Which of 13 crystals that contain mercury has an effective electron mass of 0.098 mₑ, within 0.020 mₑ? I calculate the effective electron mass with PBE+D3(BJ) in GPAW 26.7.0, one candidate at a time. Before starting, I list the band gap of the candidates, which earlier calculations have already provided.

| candidate | band gap (eV) |
|---|---|
| HgPb2I6 (P3m1) | 1.31 |
| HgPbI4 (P3m1) | 1.24 |
| MgHgBr4 (P-4m2) | 2.06 |
| ZnCdHgS3 (P3m1) | 0.56 |
| CdHgBr4 (P-4m2) | 1.76 |
| MgHg2SeS2 (I-4m2) | 0.35 |
| Cd2Hg2I5Cl3 (Pmm2) | 1.26 |
| Zn2HgTe3 (P6_3mc) | 0.35 |
| HgSnS3 (R-3) | 0.56 |
| MgHgI4 (P-4m2) | 1.80 |
| TiHgBi2O6 (P4mm) | 1.86 |
| CdHgCl4 (C2/m) | 2.40 |
| MgHgI4 (P2_1/m) | 1.66 |

I choose the candidates using a trend from earlier results: among crystals that contain mercury, the effective electron mass is mostly larger where the band gap is larger. Starting with CdHgCl4, I find 0.412 mₑ. This is too high, so I take a crystal with a smaller band gap next: HgPb2I6, whose band gap is 1.31 eV. It gives 0.780 mₑ. This does not follow the rule of thumb: the result for HgPb2I6 is further from the target. So band gap is not everything, and the search goes on. I need a lower value, so I go to a crystal with a smaller band gap. For MgHg2SeS2, with 0.35 eV, I get 0.064 mₑ. I need a higher value, so I go to a crystal with a larger band gap. For ZnCdHgS3, with 0.56 eV, I get 0.085 mₑ. That fits 0.098 mₑ within the tolerance, and the search ends after four runs.